## Searching films that contain antimony for a target surface energy

Here 16 films that contain antimony are checked one at a time for a surface energy of 0.94 J/m², to within 0.04 J/m², using PET-OMAD-S+D3(BJ) in UPET 0.3.1.

For reference, the table below gives the mean nearest-neighbour distance of the candidates, taken from earlier calculations.

```
candidate	crystal structure	film	mean nearest-neighbour distance (Å)
Al6SbAs3P2(10-10)	P31m	18.1 Å	2.392
Al2Ga4Sb3As3(010)	Cm	6.3 Å	2.488
Ga2BSbAs2(11-20)	P3m1	9.7 Å	2.257
GaInSbAs(11-20)	P3m1	10.7 Å	2.521
Al4SbAs3(010)	Cm	6.2 Å	2.459
IrSbTe(100)	Pca2_1	9.6 Å	2.572
Al2SbP(11-20)	R3m	6.2 Å	2.412
AlIn2SbAs2(100)	Imm2	6.5 Å	2.573
In5SbAs4(11-20)	R3m	8.7 Å	2.632
AlGa2Sb3(100)	I-4m2	4.4 Å	2.606
B3SbAs2(11-20)	P3m1	7.0 Å	2.050
Al4SbAsP2(010)	Cm	4.1 Å	2.359
Al4GaSb5(100)	Imm2	6.5 Å	2.637
AlSb(110)	zinc blende	15.2 Å	2.630
Ga4InSb5(11-20)	R3m	6.6 Å	2.642
Sb4Te3Se3(010)	C2/m	6.2 Å	2.752
```

Among films that contain antimony, a larger mean nearest-neighbour distance has mostly gone with a lower surface energy in earlier results. That guides the choice here.

1. The first candidate is B3SbAs2(11-20). Its surface energy comes out at 1.77 J/m².
2. That is too high, so next is a crystal with a larger mean nearest-neighbour distance. This is GaInSbAs(11-20), at 2.521 Å, and it gives 0.73 J/m².
3. Drawing a straight line through the last two results, the target should lie near a mean nearest-neighbour distance of 2.426 Å. The closest remaining candidate is Al2SbP(11-20) (2.412 Å), which gave 0.95 J/m².

That matches 0.94 J/m² within the tolerance, so this is our crystal.